Crystals that contain zirconium: looking for a chosen density

The aim is a crystal with a density of 9.303 g/cm³, within 0.200 g/cm³, chosen from 16 crystals that contain zirconium. Candidates are calculated one by one with PBEsol in GPAW.

The following table gives the mean atomic mass of the candidates, which is known beforehand.

| candidate | structure | mean atomic mass (u) |
|---|---|---|
| ZrPtSn | half-Heusler | 135 |
| ZrTiO4 | Pmma | 34 |
| Zr2HfSnO8 | Amm2 | 51 |
| ZrMoN2 | R-3m | 54 |
| ZrPdSi | half-Heusler | 75 |
| Sr2ZrHfO6 | Fm-3m | 54 |
| ScZrCo4 | F-43m | 62 |
| Mg2ZrTiO6 | Pmm2 | 28 |
| ZrHfSi2O8 | I-4 | 38 |
| ZrTi2TaSi4 | Cmmm | 60 |
| ZrN | WC type | 53 |
| ScZrHf3AlN2 | P3m1 | 91 |
| ZrCuAgHgS4 | I-4 | 74 |
| ZrTiPb2O6 | P4/mmm | 65 |
| ZrTaNbMo3C6 | Pm | 60 |
| ZrHf2TiN4 | P2/m | 69 |

Earlier results for crystals that contain zirconium show that those with a higher mean atomic mass mostly have a higher density. I use this to guide my choice. For ZrTiO4, the first candidate, I find 4.419 g/cm³. Too low, then. I move to ScZrHf3AlN2, whose mean atomic mass is higher at 91 u, and get 9.136 g/cm³. That meets the target 9.303 g/cm³ within the tolerance, so the search ends with this crystal.